The question is at which pressure the minimum optical phonon frequency of MgF2 (rutile) reaches 62.0 cm⁻¹, within 2.0 cm⁻¹. Calculations with PBEsol in Quantum ESPRESSO answer it. Only the settings 0, 2, 4 and 6 GPa are available for runs.

At 0 GPa the result is 84.1 cm⁻¹.

The opening run used the extreme setting at one end. Its value lay above the target. The remaining candidates all lie on one side of it. Of these, 2 GPa comes next. It yields 73.8 cm⁻¹.

By a linear estimate, the target lies near 4.3 GPa. The next run uses 4 GPa, which is nearest. It gives 61.9 cm⁻¹.

The tolerance is met. The search is complete after three runs.